# Setting the biaxial strain in the (001) plane to reach a chosen minimum direct gap in GaN (zinc blende)

For GaN (zinc blende), we search for the biaxial strain in the (001) plane that brings the minimum direct gap to 1.59 eV. A result within 0.01 eV counts as a match. The method is PBE+D3(BJ), and the program is Quantum ESPRESSO. The crystal structures were relaxed with PBE before these calculations. The runs are limited to -0.75, 0, +0.75 and +1.5 %.

The first result, at 0 %, is 1.57 eV. The result is too low. One run is not enough to show the direction. So we also run at +0.75 %, which gives 1.48 eV. The result moved away from the target. We turn around and run at -0.75 %. It gives 1.59 eV. This is within the tolerance of the target, so the search ends.

Every run from the steps above appears in the table below, with the first run at the top.

```
strain (%)  minimum direct gap (eV)
0                              1.57
0.75                           1.48
-0.75                          1.59
```